## A crystal with the wanted Young's modulus among crystals that contain nitrogen

Target: a Young's modulus of 86 GPa, within 9 GPa, among 10 crystals that contain nitrogen. Each candidate is calculated separately with GFN1-xTB in tblite 0.8.0. Here is the volume per atom for each candidate, taken from earlier calculations.

| candidate | volume per atom (Å³) |
|---|---|
| B3SbAs2N2 (P3m1) | 12.119 |
| TiSi5N8 (R-3m) | 8.934 |
| TiSi5N8 (I-4) | 10.400 |
| ScGa3In4N8 (Pm) | 13.729 |
| Al7As2P3N2 (Cm) | 18.405 |
| Ga2In2AsN3 (Pm) | 16.957 |
| Si2PbN4 (Imma) | 10.628 |
| ZrSi4GeN8 (P1) | 11.189 |
| TiGa3N4 (Pm-3m) | 9.959 |
| Sc2Ga5InN8 (P-42m) | 11.928 |

Earlier results for crystals that contain nitrogen show that those with a larger volume per atom mostly have a lower Young's modulus. That guides which candidate to try. First candidate: TiSi5N8 (I-4). Its Young's modulus comes out at 213 GPa. The result is above the target, so the next candidate should have a larger volume per atom. ScGa3In4N8 has 13.729 Å³ and comes out at 81 GPa. This crystal fits the target of 86 GPa. The search ends here.